**Screening of films with (100) faces for a chosen minimum direct gap**

Among 10 films with (100) faces, I searched for one whose minimum direct gap is 1.26 eV to within 0.07 eV. Each candidate was calculated separately with r2SCAN in VASP.

I start from the mean nearest-neighbour distance of the candidates, which earlier calculations have already determined. The values are listed below.

| candidate | crystal structure | film | mean nearest-neighbour distance (Å) |
|---|---|---|---|
| AlIn2Sb3(100) | I-4m2 | 9.1 Å | 2.7511 |
| GaAlN2(100) | Pca2_1 | 13.6 Å | 1.8601 |
| CsCSN(100) | Pnma | 4.1 Å | 1.7696 |
| NaSbO3(100) | Pnma | 11.0 Å | 2.0070 |
| Sc2GeTe4(100) | I-4m2 | 8.7 Å | 2.8004 |
| BaCdAsF(100) | P4/nmm | 8.8 Å | 2.6180 |
| AlInTl2Se4(100) | I-42m | 12.0 Å | 2.6639 |
| Ga5As3P2(100) | Imm2 | 7.9 Å | 2.3660 |
| Sn4PbSe5(100) | I4/mmm | 4.2 Å | 2.7713 |
| TaNO(100) | P2_1/c | 4.9 Å | 1.9542 |

Earlier results for films with (100) faces show that those with a larger mean nearest-neighbour distance mostly have a smaller minimum direct gap. I use this to guide the choice.

I began with CsCSN(100), whose minimum direct gap I calculated as 4.95 eV. To bring the value down, I picked Sc2GeTe4(100), with a larger mean nearest-neighbour distance (2.8004 Å), and got 0.73 eV. The two latest results, joined by a straight line, point to a mean nearest-neighbour distance of roughly 2.6709 Å. I chose AlInTl2Se4(100), whose mean nearest-neighbour distance of 2.6639 Å is closest, and got 1.24 eV. With this result inside the tolerance, I have found the crystal, after three runs.